The volume per atom of CsPH2O4 (P2_1/m) is calculated at several values of strain along [001] under uniaxial stress with PET-MAD-S 1.6 in UPET, until it reaches 14.325 Å³ to within 0.010 Å³. The settings open to calculation are limited to -4.5, -3, -1.5 and 0 %.

The initial calculation, at 0 %, returns 14.509 Å³. At this stage the result is too high. It is known that stretching a crystal usually gives it more volume, so the search moved to −3 %, which gave 14.324 Å³.

The result is within the tolerance, and no further runs are needed. An interpolation between the runs puts the point of exactly 14.325 Å³ at roughly −2.98 %.